**Screening films with (010) faces by density of states near the Fermi level**

Target: a density of states near the Fermi level of 0.39 states/eV per atom, within 0.03 states/eV per atom. Candidates: 11 films with (010) faces. I calculate them one by one with PBE, in Quantum ESPRESSO. From previous calculations, the candidates have the following mean nearest-neighbour distances:

```
candidate      crystal structure                   film  mean nearest-neighbour distance (Å)
NbW2Mo3(010)                Amm2                  4.5 Å                                2.610
ZrTiCrN3(010)               Imm2                  6.6 Å                                2.097
TaWMo(010)                  Fmm2                  6.9 Å                                2.735
ZrNiSi2(010)              Pmn2_1                  5.7 Å                                2.428
PtRu2(010)                  Immm                  5.7 Å                                2.643
W2Si2GeC(010)                  –  8 Å, C at the surface                                2.305
TiTaO4(010)                 Cmmm                 13.6 Å                                1.978
Ba2PdO3(010)                Immm                  6.2 Å                                2.266
NbW2(010)                   Cmmm                  4.5 Å                                2.634
CoCuSiGe(010)             Pmn2_1                 16.9 Å                                2.338
Nb5VN3(010)                   Cm                 13.7 Å                                2.077
```

Earlier results for films with (010) faces show that those with a larger mean nearest-neighbour distance mostly have a higher density of states near the Fermi level. I use this to choose candidates.

I begin with TaWMo(010) and get a density of states near the Fermi level of 0.98 states/eV per atom.

That is above the target. Next is W2Si2GeC(010), with a smaller mean nearest-neighbour distance of 2.305 Å. Result: 0.54 states/eV per atom.

The last two results, joined by a straight line, point to a mean nearest-neighbour distance of about 2.158 Å. I pick ZrTiCrN3(010), at 2.097 Å, and get 0.37 states/eV per atom.

ZrTiCrN3(010) reaches 0.37 states/eV per atom, close enough to 0.39 states/eV per atom, after three runs.